To find the share of Ir replaced by Co that gives Ir (fcc) a volume per atom of 11.4 Å³ (within 0.2 Å³), I ran a series of PBEsol calculations in GPAW 26.7.0. Only the following settings can be run: 0, 25, 50, 75 and 100 %.

Starting at 100 %, the calculation gives 10.5 Å³.

At an end of the range, the first value was too low. There is nothing further out to try, so the search steps inward to 75 %, where the value is 11.3 Å³. That is within tolerance of the target, so the search stops here.